## Screening crystals that contain titanium for a specified density

To find a crystal with a density of 4.6 g/cm³, within 0.2 g/cm³, among 9 crystals that contain titanium, the candidates are calculated successively with PBE in SIESTA. The mean atomic mass of each candidate, already known, is listed in the following table.

```
candidate  structure  mean atomic mass (u)
Hf2Ti2CN3         Cm                  63.3
Ti3Mo4          C2/m                  75.3
HfTi3N4         Cmmm                  47.3
Hf2TiVSi4       Pmmm                  71.0
Sr2HfTiO6     P4/mcc                  49.8
Ti4GeSn2C         Pm                  64.2
HfTiMoN3        P3m1                  60.7
TiMoS4          Cmmm                  45.3
Ti8CN3          C222                  36.4
```

Previous results for crystals that contain titanium indicate that the density is mostly higher where the mean atomic mass is higher. This relation informs the selection.

The first candidate is HfTiMoN3, for which the density comes out as 9.5 g/cm³. The result lies above the target. A candidate with a lower mean atomic mass is therefore selected, namely Ti8CN3, at 36.4 u, and its calculation yields 4.7 g/cm³. The search thus concludes with Ti8CN3, whose value of 4.7 g/cm³ meets the target.